The aim is to find, among 11 crystals of two elements, one with a shear modulus of 193.88 GPa (tolerance 3.00 GPa). Candidates are calculated one by one using vdW-DF-cx in VASP.

Earlier calculations give the following values of volume per atom for the candidates:

| candidate | volume per atom (Å³) |
|---|---|
| MoSb (CsCl type) | 17.88 |
| ZnO (rock salt) | 9.82 |
| GaN (zinc blende) | 11.43 |
| CdO (rock salt) | 13.10 |
| LaAl2 (cubic Laves) | 22.05 |
| LaIn3 (Cu3Au type) | 26.24 |
| SnC7 (P-43m) | 8.11 |
| GaSb (zinc blende) | 28.83 |
| NaIn3 (Cu3Au type) | 25.16 |
| FeMo (CsCl type) | 13.13 |
| BaAl2 (cubic Laves) | 24.94 |

For crystals of two elements, earlier results link a larger volume per atom to a lower shear modulus in most cases, so candidates were chosen with this in mind.

Starting with FeMo, the calculated shear modulus is 57.79 GPa.

As the result falls short of the target, the next candidate has a smaller volume per atom. SnC7 (8.11 Å³) yields 191.88 GPa.

This crystal is therefore the one sought, and the search ends here.